We sought the pressure at which the volume per atom of GaN (wurtzite) reaches 10.949 Å³, within 0.030 Å³, using r2SCAN calculations in VASP. Runs can be carried out only at 0, 3, 6, 9 and 12 GPa, with no intermediate settings.

At 0 GPa, the initial run returns 11.437 Å³. With the current value too high, the choice of the next setting follows from the fact that pressure lowers the volume per atom. Accordingly, 6 GPa is calculated next and yields 11.112 Å³. The linear estimate based on the last two runs is about 9.0 GPa, and the closest setting that can be used, 9 GPa, gives 10.965 Å³. This agrees with the target of 10.949 Å³ within the tolerance, and the search therefore ends here.